The aim is to find the pressure at which the lattice parameter a of H2C7S6 (P-1) reaches 5.89 Å, within 0.02 Å. Calculations with rVV10 in VASP 6.6.1 are used to answer this. Calculations are available only at the settings 0, 2, 4 and 6 GPa.

A first calculation at 0 GPa gives a value of 6.17 Å. At this stage the value was too high. It is known that pressure usually shortens the lattice parameters. The search therefore turned to 4 GPa, and the result was 5.88 Å. This meets the target of 5.89 Å within the tolerance, and the search concludes after two runs. An interpolation between the calculated points places the exact value of 5.89 Å at roughly 3.86 GPa.